Finding the share of Al replaced by Ga that gives MgAl2O4 (spinel) the density we want

This example shows how to search for the share of Al replaced by Ga that brings the density of MgAl2O4 (spinel) to 3.987 g/cm³, within 0.080 g/cm³. Each run is an HSE06 calculation in VASP. Only the following settings are available for the runs: 0, 25, 50, 75 and 100 %.

We begin at 100 %, which gives 5.205 g/cm³. Our first run sat at one end of the range of settings, and the value it gave was too high. The only way forward is towards the other end, so we try 50 % next and obtain 4.432 g/cm³. The last two runs define a straight line, which crosses the target near 21 %. The closest setting on offer is 25 %. It gives 4.019 g/cm³. This is within the tolerance, so the search ends here.